Using evGW0@PBEsol in VASP, we calculate the minimum direct gap of 11 crystals that contain oxygen one by one until a value of 4.3 eV, within 0.1 eV, is found. All structures used here were relaxed beforehand with r2SCAN.

For each candidate, the mean atomic mass is available in advance, as listed below.

```
candidate  structure  mean atomic mass (u)
AgGeBO4          I-4                 36.47
LaSO            Cmce                 62.32
MgSn2O3         P3m1                 51.62
Ca2ZrTiO6     P4/mmm                 31.52
Ba2HfTiO6     P4/mmm                 59.70
Sr2ZrTiO6     P4/mmm                 41.03
GaPbBO4         Pnma                 50.25
Ge4PbO9           C2                 45.84
BaGaBO4         Pnma                 40.27
Ge3Se4O2          P1                 62.86
Ba2ZrTiO6     P4/mmm                 50.97
```

The choice of candidates follows a trend from earlier results for crystals that contain oxygen: a higher mean atomic mass mostly comes with a smaller minimum direct gap.

For Ca2ZrTiO6, the first candidate, the minimum direct gap comes out as 4.5 eV.

Since the result exceeds the target, the next candidate has a higher mean atomic mass. This is AgGeBO4 (36.47 u), which gives 5.0 eV.

The value for AgGeBO4 lies further from the target than expected from the mean atomic mass. This shows that the mean atomic mass is not all that counts. The search proceeds. Being above the target, the result calls for a higher mean atomic mass. The next candidate, Ge4PbO9 at 45.84 u, gives 5.6 eV.

Against the rule of thumb, Ge4PbO9 leads away from the target, indicating that the mean atomic mass alone does not decide the result. We continue the search. To lower the result, we select Ba2HfTiO6, with a higher mean atomic mass of 59.70 u. Its value is 4.3 eV.

This matches the target of 4.3 eV, so the search ends with this crystal.